For AlSb (wurtzite), the density depends on the biaxial strain in the (11-20) plane. Runs with WC in SIESTA find the biaxial strain in the (11-20) plane that gives 4.22 g/cm³, within 0.01 g/cm³. Only the settings -1, -0.5, 0, +0.5 and +1 % can be computed.

At 0 %, the first run gives 4.17 g/cm³.

The value is too low. We know that stretching a crystal usually lowers its density. So we move to -0.5 %. The result is 4.19 g/cm³.

Drawing a straight line through the last two results points to about -1.25 %. The next run is at -1 %, the nearest possible. It gives 4.22 g/cm³.

This is within the tolerance. The search ends.